# Searching crystals of space group Cm that contain sulfur for a wanted formation energy

We want to find which of 9 crystals of space group Cm that contain sulfur has a formation energy of −0.1621 eV/atom, within 0.0200 eV/atom. We calculate the formation energy for one candidate at a time with rev-vdW-DF2 in VASP.

Earlier calculations supply the volume per atom for all candidates, and I list them here.

| candidate | volume per atom (Å³) |
|---|---|
| W2MoSe2S4 | 18.8 |
| BiSb3S6 | 24.9 |
| Bi2Sb2Te5S | 32.4 |
| Mo2Te3S | 23.7 |
| Si2Ge2Se7S | 22.0 |
| GeTe3S | 28.9 |
| Hg4Se3S | 26.7 |
| Nb2Sn2Se3S5 | 23.4 |
| Mo2Sn2Se3S5 | 22.4 |

Earlier results show a trend for crystals of space group Cm that contain sulfur. When their volume per atom is larger, their formation energy is mostly higher as well, so I let this guide the choice. The search opens with W2MoSe2S4, which gives −0.8593 eV/atom. To raise the result, we look for a crystal with a larger volume per atom. GeTe3S, at 28.9 Å³, gives −0.0081 eV/atom. Drawing a straight line through the last two points, we find the target at a volume per atom of roughly 27.1 Å³. We choose Hg4Se3S, whose volume per atom of 26.7 Å³ lies closest, and obtain −0.1172 eV/atom. We fit a straight line to the last two results and obtain a volume per atom of about 25.8 Å³ for the target. The closest remaining candidate, BiSb3S6 with 24.9 Å³, gives −0.3582 eV/atom. The search toward the target of −0.1621 eV/atom ends without a match. Based on the results and the rule I follow, the volume per atom should lie between 24.9 Å³ and 26.7 Å³, but none of the candidates I have not yet tried falls there. The closest value belongs to Hg4Se3S: −0.1172 eV/atom.